Which of 12 crystals of space group Amm2 has a minimum optical phonon frequency of 36 cm⁻¹, within 3 cm⁻¹? To answer this, we calculated the minimum optical phonon frequency of the candidates one at a time, with PBE in VASP 6.6.1. For each of the candidates, the bulk modulus is available from previous calculations, as shown below.

```
candidate   bulk modulus (GPa)
MgCd2HgTe4               34.69
AlIn3Sb2P2               49.12
Ba2TiPbO6                93.40
MgCd2HgS4                53.27
CoNiB2                  278.12
TiTaGe2                 143.95
Al4Sb3As                 52.63
Al4SbAsP2                67.87
MgCd2HgSe4               44.39
AlIn3SbP3                55.85
Mg2ZnCdO4               104.81
Al4SbP3                  70.88
```

Among crystals of space group Amm2, a higher bulk modulus has generally gone together with a higher minimum optical phonon frequency in earlier results, so the search was steered accordingly.

We began with Ba2TiPbO6 and obtained a minimum optical phonon frequency of 69 cm⁻¹.

That was higher than wanted, so the search continued with Al4Sb3As, which has a lower bulk modulus at 52.63 GPa. Its result was 51 cm⁻¹.

With the value above the target, we moved to MgCd2HgSe4, whose bulk modulus of 44.39 GPa is lower, and found 25 cm⁻¹.

As that fell short of the target, AlIn3Sb2P2 followed, a crystal with a higher bulk modulus (49.12 GPa), and it gave 35 cm⁻¹.

The search therefore stopped with this crystal as the one being looked for.